**Finding the biaxial strain in the (0001) plane that gives La2AlFeO6 (R-3) a chosen density**

The question is which biaxial strain in the (0001) plane brings the density of La2AlFeO6 (R-3) to 7.17 g/cm³, within 0.03 g/cm³. Runs with PBEsol in VASP are used to find it. Each calculation must use one of the settings -3, -1.5, 0, +1.5 and +3 %. Settings outside this list are not available.

The search begins at -3 %, which gives 7.30 g/cm³. The last result was too high. The correction follows from the fact that stretching a crystal usually lowers its density. The next run was made at 0 %. This gave 7.03 g/cm³. The last two runs suggest, by a linear estimate, a setting of about -1.6 %. The closest available one is -1.5 %. It gives 7.16 g/cm³. The result meets the target of 7.17 g/cm³ within the tolerance. No further run is needed, and the search ends after three runs.